What share of S replaced by Se brings the mean nearest-neighbour distance of PbS (rock salt) to a target value

The question is at which share of S replaced by Se the mean nearest-neighbour distance of PbS (rock salt) reaches 2.97 Å, within 0.01 Å. I answered it with calculations using WC in SIESTA 5.4.2. Runs were only possible at 0, 25, 50, 75 and 100 %, so the answer is limited to those points.

Starting at 75 %, the result is 3.05 Å.

To see which way to go from a value that is too high, a second run at 50 % is needed. It gives 3.02 Å.

Drawing a straight line through the last two points puts the target near 8 %. At 0 %, the closest setting available, the result is 2.97 Å.

With that, the target is met within tolerance and no further runs are needed.